We screened 11 crystals of three elements for a minimum optical phonon frequency of 32.4 cm⁻¹, within 4.0 cm⁻¹, by calculating one candidate at a time with r2SCAN+D4 in the unnamed code.

Earlier calculations had provided the bulk modulus for every candidate, as summarised in the following table.

```
candidate         bulk modulus (GPa)
Rb4Br3Cl (Im-3m)               18.59
BiSbSe3 (R3m)                  32.24
GaAlSb2 (Pmn2_1)               56.41
In2SeS (P-6m2)                 27.12
Al4AsP3 (Amm2)                 88.52
Al3BAs4 (P-43m)                87.09
Ga3InAs4 (P-43m)               70.26
K4Br3Cl (Im-3m)                20.43
Al3BN4 (P-43m)                235.45
In2SeS (P-3m1)                 27.27
K3SI (R3)                      12.15
```

Earlier results for crystals of three elements showed that those with a higher bulk modulus mostly had a higher minimum optical phonon frequency. This trend guided the choice of candidates.

The first candidate was Al3BN4, with a calculated minimum optical phonon frequency of 352.0 cm⁻¹.

The value lay above the target, and the search moved to a lower bulk modulus. The candidate K4Br3Cl, with a bulk modulus of 20.43 GPa, gave 40.9 cm⁻¹.

The last two results, joined by a straight line, pointed to a bulk modulus of about 14.56 GPa. Among those left, K3SI was closest at 12.15 GPa, and it gave 34.1 cm⁻¹.

The result met the target of 32.4 cm⁻¹ within the tolerance, and this crystal was taken as the one sought.